To find which of 12 crystals that contain rhenium has a maximum zone-centre phonon frequency without LO shift of 140.80 cm⁻¹ within 20.00 cm⁻¹, calculations with MACE-MPA-0 in MACE were carried out candidate by candidate. For all candidates, the mean atomic mass is known in advance, as listed below.

| candidate | structure | mean atomic mass (u) |
|---|---|---|
| CrRe2O9 | P4/mmm | 47.37 |
| Sc2ReO5 | P4/n | 44.51 |
| Cu2ReMoO6 | R-3 | 50.52 |
| ZrNb2Re | P2/m | 115.81 |
| FeNi5PdRe | P4/mmm | 80.24 |
| HfTaZnRe | F-43m | 152.76 |
| ReW | CsCl type | 185.03 |
| ReB4 | Immm | 45.89 |
| CsGaRe2O6 | P4/mmm | 67.10 |
| TiFeNiRe | P4mm | 87.15 |
| LiReBiSb | I4/mmm | 130.97 |
| NbRe2 | CdI2 type | 155.11 |

Among crystals that contain rhenium, a higher mean atomic mass has been found in earlier results to go mostly with a lower maximum zone-centre phonon frequency without LO shift, and the choice of candidates was guided accordingly.

1. The search was begun with CsGaRe2O6, for which 659.24 cm⁻¹ was obtained.
2. The target having been exceeded, HfTaZnRe was chosen for its higher mean atomic mass of 152.76 u. Its calculation gave 156.65 cm⁻¹.

The search was accordingly concluded, this crystal being the one that was looked for.